The aim is to find, among 13 crystals that contain carbon, one with a shortest interatomic distance of 1.94 Å, within 0.04 Å. Candidates are calculated one after another with PBE in the unnamed code. The known mean atomic masses of the candidates are listed below.

| candidate | mean atomic mass (u) |
|---|---|
| TaC (rock salt) | 96.5 |
| Ti3SiC2 (P6_3/mmc) | 32.6 |
| Ru2AlC (P6_3/mmc) | 60.3 |
| CaC6 (R-3m) | 16.0 |
| BC5 (I-4m2) | 11.8 |
| V2AlC (P6_3/mmc) | 35.2 |
| Ba3PtC (Pm-3m) | 123.8 |
| Na2CO3 (P6_3/mmc) | 17.7 |
| SiC (P6_422) | 20.0 |
| ZrC (rock salt) | 51.6 |
| SiC (P6_3mc) | 20.0 |
| Mg2C (Pn-3m) | 20.2 |
| WC (P-6m2) | 97.9 |

In crystals that contain carbon, as earlier results show, the shortest interatomic distance mostly rises with the mean atomic mass: a higher mean atomic mass goes with a larger shortest interatomic distance. This guides the search.

BC5 is calculated first. The result is 1.53 Å.

Since the value is too low, ZrC is chosen next for its higher mean atomic mass, 51.6 u. It gives 2.35 Å.

By a linear estimate from the last two results, the target lies near a mean atomic mass of 31.7 u. The closest candidate left is Ti3SiC2 (32.6 u). It gives 2.09 Å.

The last two results, on a straight line, point to a mean atomic mass of about 21.6 u. Among those left, Mg2C is closest with 20.2 u. Its result is 2.10 Å.

The result for Mg2C moved away from the target, against the rule of thumb. So the mean atomic mass is not all that counts. The search goes on. Since the value is too high, Na2CO3 is chosen next for its lower mean atomic mass, 17.7 u. It gives 1.30 Å.

Too low. The search moves to a higher mean atomic mass and takes SiC (P6_422) (20.0 u). Its result is 1.94 Å.

This crystal is the one that was looked for, and the search ends after six runs.